Which pressure brings the volume per atom of Hf2Ti3O10 (R-3m) to 9.750 Å³, within 0.040 Å³, was established by successive PBE calculations with VASP. Calculations are available only at 0, 5, 10 and 15 GPa, so the search is confined to these settings.

Starting at 0 GPa, the calculation gives 10.024 Å³. Because pressure lowers the volume per atom, a result that is too high points to the side of the range where 5 GPa lies, and the run at that setting gave 9.830 Å³. The last step went in the right direction but not far enough, so the next calculation is made further on, at 10 GPa. It gives 9.654 Å³. The search thus closes without a match. The results at 5 GPa and 10 GPa lie on either side of the target of 9.750 Å³, with 5 GPa the nearer at 9.830 Å³, but neither is within the tolerance. Joining the two results by a straight line puts the target at approximately 7.3 GPa.